Tuning the maximum zone-centre phonon frequency without LO shift of Hg2SeS (P3m1) by biaxial strain in the (0001) plane

At what biaxial strain in the (0001) plane does Hg2SeS (P3m1) have a maximum zone-centre phonon frequency without LO shift of 257.6 cm⁻¹, within 0.7 cm⁻¹? PBEsol runs in ABINIT are used to find out. At -3.6, -2.4, -1.2 and 0 % a run is possible, and at no other setting.

A first calculation at 0 % returns 244.0 cm⁻¹. Already at an end of the range, the first run gave a value that is too low. That leaves settings on one side only. Next is -1.2 %, which gives 252.1 cm⁻¹. From the last two runs, a linear estimate gives roughly -2.0 %. -2.4 % is the nearest setting on offer, and it yields 255.6 cm⁻¹. By a linear estimate, the target lies near -3.1 %. The next run uses the nearest setting, -3.6 %, and returns 257.6 cm⁻¹. Close enough to 257.6 cm⁻¹. The search stops after four runs.